The search covers 10 crystals that contain lanthanum, looking for a minimum direct gap of 2.59 eV give or take 0.06 eV. Each candidate is calculated in turn, with optB88-vdW in CP2K.

The table lists the volume per atom for each candidate, taken from earlier calculations.

```
candidate         structure  volume per atom (Å³)
LaCO                   C2/m                17.316
LaAgO2                 R-3m                19.881
La2CdS4              spinel                29.362
CsLaS2                 R-3m                32.564
LaTlSe2                R-3m                32.688
LaAlO3     cubic perovskite                11.067
La2SO2                P-3m1                20.046
KLaTe2                 R-3m                38.950
LaCuO2                 R-3m                18.536
LaTaO4                P-4m2                12.670
```

In earlier results for crystals that contain lanthanum, the minimum direct gap was mostly smaller where the volume per atom was larger. This rule, limited to crystals that contain lanthanum, informs the selection.

1. First candidate: KLaTe2. It gives 1.98 eV.
2. Too low. The next candidate should have a smaller volume per atom, so CsLaS2 (32.564 Å³) is tried. It gives 2.57 eV.

That result meets the target of 2.59 eV, and the search stops after two runs.